Out of 9 crystals of space group Pm that contain nitrogen, I looked for one with a band gap of 2.5 eV, within 0.1 eV. Each candidate was calculated in turn using revPBE in SIESTA 5.4.2. Before these calculations, the structures were relaxed using a different method, PBEsol.

Below is a table of the candidates with their mean atomic mass, which is already known.

```
candidate	mean atomic mass (u)
AlIn2AsN2	59.9
YSc4In3N8	45.3
La8Se3S3N4	83.4
Si3Ge3N8	29.6
Si5GeN8	23.2
Ga2In2As3N	76.0
Si2GeSn3N8	42.6
Ga2In2AsN3	60.8
La8Te3Se3N4	99.3
```

Among crystals of space group Pm that contain nitrogen, previous results show that the band gap is mostly smaller where the mean atomic mass is higher, so the choice was guided by the mean atomic mass.

1. The search started with Si3Ge3N8, giving a band gap of 3.5 eV.
2. As this is too high, a crystal with a higher mean atomic mass was needed, and YSc4In3N8, at 45.3 u, gives 1.2 eV.
3. Based on a straight line through the last two results, the mean atomic mass needed is about 36.4 u. The closest remaining candidate is Si2GeSn3N8 (42.6 u), giving 1.3 eV.

The closest result obtained was 3.5 eV, for Si3Ge3N8. According to the trend in the results and the guiding rule, a mean atomic mass between 29.6 u and 42.6 u would be needed, but no candidate left to try had a value in that range, and so the search was brought to an end at this point.